### Finding a wanted ionisation energy among films with (110) faces

I sought, among 13 films with (110) faces, a crystal with an ionisation energy of 5.937 eV within 0.100 eV. The ionisation energy was computed with PBE in Quantum ESPRESSO 7.5, one candidate at a time.

The following table summarises the band gap of each candidate, taken from calculations carried out earlier.

| candidate | crystal structure | film | band gap (eV) |
|---|---|---|---|
| In2AsP(110) | – | 8 Å, As at the surface | 1.05 |
| BaO(110) | rock salt | 7.9 Å | 1.60 |
| NaCl(110) | rock salt | 10.1 Å | 4.24 |
| GaN(110) | zinc blende | 6.4 Å | 1.53 |
| Sc2AlN3(110) | I4/mmm | 8.8 Å | 0.78 |
| SnPbTe2(110) | P4/mmm | 13.0 Å | 0.74 |
| Al2O3(110) | C2/m | 8.6 Å | 3.21 |
| SnC(110) | zinc blende | 7.2 Å, H-capped | 2.10 |
| In2SbP(110) | – | 8 Å, Sb at the surface | 0.63 |
| YN(110) | rock salt | 6.9 Å | 0.95 |
| ZnBeSe2(110) | I-42d | 5.8 Å | 2.16 |
| AlInSbAs(110) | P222_1 | 8.8 Å | 1.08 |
| Rb2BrCl(110) | P4/mmm | 8.7 Å | 3.79 |

For films with (110) faces, previous results indicate that the ionisation energy is mostly higher when the band gap is larger. This tells me which candidate to take next. For SnC(110), the first candidate, I obtain 4.610 eV. This is too low, so I turned to a crystal with a larger band gap: Al2O3(110), whose band gap is 3.21 eV. It gives 6.425 eV. The result is above the target. Moving to a smaller band gap, I took ZnBeSe2(110), at 2.16 eV, which gives 5.957 eV. This crystal is the one sought, and three runs were enough to find it.